At which biaxial strain in the (100) plane does GaInSb2 (Cm) have a mean nearest-neighbour distance of 2.713 Å, within 0.002 Å? To be answered by PET-OMAD-S calculations in UPET 0.3.1. Runs are available only at -2.4, -1.2, 0, +1.2 and +2.4 %.

Start at 0 %. Result: 2.694 Å.

The result is too low, and stretching a crystal usually moves its atoms apart. That points to +2.4 %, which was run next and gives 2.713 Å. This is within the tolerance around the target of 2.713 Å, so the search ends here after two runs.